We are looking for a mean nearest-neighbour distance of 2.3571 Å, within 0.0100 Å, among 11 crystals that contain arsenic. The mean nearest-neighbour distance is calculated for one crystal at a time, with PET-OMat-S+D3(BJ) in UPET 0.3.1. We already know the mean atomic mass of every candidate, as listed below.

```
candidate,structure,mean atomic mass (u)
Al3BAs4,Amm2,48.93
Al3Ga3Sb3As2P,P31m,69.68
Ga3InAs4,P-43m,77.96
In5As4P,Cm,90.48
Ga2AsP,C2/m,61.34
Ga3SbAs2,Imm2,80.13
GaInAsP,Pmm2,72.61
Sn2AsPCl2,Pm,69.04
Bi4Sb3AsTe6Se6,Pm,125.78
Ga3AlAs4,Amm2,66.98
Al2Ga4As3P3,P3m1,54.21
```

Among crystals that contain arsenic, a higher mean atomic mass has mostly gone with a larger mean nearest-neighbour distance in earlier results, which tells us where to look.

First up is Ga3SbAs2, with a result of 2.4895 Å. Since the result exceeds the target, the next candidate has a lower mean atomic mass. This is Ga2AsP (61.34 u), which gives 2.3592 Å. This crystal meets the target, and we have found it after two runs.